The task was to determine at which biaxial strain in the (001) plane InP (zinc blende) has a strain normal to the plane of 3.11 % to within 0.30 %. I answered it with PBEsol runs in VASP 6.6.1. My runs are restricted to a fixed set of settings, namely -3, -1.5, +1.5 and +3 %.

I began with a run at +1.5 %, which gave -1.70 %.

The last value was too low. Because a crystal that is stretched in a plane usually gets thinner across it, I chose -1.5 % for the next run, and it gave 1.65 %.

From a straight line through the last two runs I expected the target near -2.8 %. The run at -3 %, the nearest setting, gave 3.26 %.

The result lies within the tolerance of the target, so no further runs are needed.